# A search through crystals of space group Ccce for a wanted value of volume per atom

We look for a crystal with a volume per atom of 26.9 Å³, give or take 0.1 Å³, among 8 crystals of space group Ccce. The calculations use PBE in CP2K 2026.2 and are done for one candidate at a time. To guide the search, we use the mean atomic mass of each candidate, which is already available:

```
candidate,mean atomic mass (u)
IrSn4,133.4
PtPb4,204.8
PdSn4,116.3
AuSn4,134.4
PtSb4,136.4
PtSn4,134.0
AuSb4,136.8
Al4Pt,60.6
```

Among crystals of space group Ccce, a higher mean atomic mass mostly goes with a larger volume per atom, according to earlier results. This helps us choose the next candidate.

The first candidate is PdSn4, and its volume per atom comes out as 25.5 Å³. We are below the target, so we move to PtSn4, with a higher mean atomic mass of 134.0 u. Its result is 25.2 Å³. This goes against our rule of thumb: PtSn4 lies further from the target. Clearly the mean atomic mass does not decide everything, and the search goes on. Since the value is too low, we look for a higher mean atomic mass. AuSb4, at 136.8 u, gives 28.1 Å³. We are above the target, so we move to AuSn4, with a lower mean atomic mass of 134.4 u. Its result is 26.9 Å³. Since this crystal meets the target, the search is finished after four runs.